The question addressed was which of 11 crystals that contain cadmium attains an effective electron mass of 0.345 mₑ, within 0.009 mₑ. The effective electron mass was calculated successively for single candidates, using HSE06 with VASP.

The table below gives the minimum direct gap of each candidate, as obtained in earlier calculations.

| candidate | structure | minimum direct gap (eV) |
|---|---|---|
| CsCdF3 | cubic perovskite | 6.5 |
| Mg2ZnCdO4 | P3m1 | 2.3 |
| GaCdSbSe | R3m | 0.9 |
| CdSe | zinc blende | 1.5 |
| Na2CdSnSe3S | Cm | 2.0 |
| MgCdO2 | R3m | 2.2 |
| CdS | zinc blende | 2.1 |
| KLiCdTe2 | I-4m2 | 2.2 |
| CdPb2SeS2 | P-3m1 | 1.3 |
| ZnCd3TeSe2S | Amm2 | 0.9 |
| Cd6SeS5 | P-62m | 1.5 |

For crystals that contain cadmium, it was found earlier that the effective electron mass is mostly larger where the minimum direct gap is larger. This trend is used in selecting candidates.

CdSe was calculated first, yielding an effective electron mass of 0.108 mₑ. The value falls short of the target. Accordingly, CsCdF3, whose minimum direct gap is larger at 6.5 eV, was calculated next and yielded 0.420 mₑ. Since the last result was too high, a candidate with a smaller minimum direct gap was taken. For Mg2ZnCdO4 (2.3 eV), 0.342 mₑ was obtained. This crystal is therefore the one that was sought, and the search is ended.